The question is which biaxial strain in the (001) plane gives TiNiSi2 (P4/mmm) a volume per atom of 13.14 Å³, allowing 0.03 Å³. It is settled by PBE calculations in VASP. The data cover the settings -2, -1, 0, +1 and +2 % and no others.

Starting at 0 % yields 12.86 Å³.

It is known that stretching a crystal usually gives it more volume. With the current value too low, the next run uses +2 % and yields 13.16 Å³. The run at +2 % gives 13.16 Å³, which meets the target. In total two runs were needed.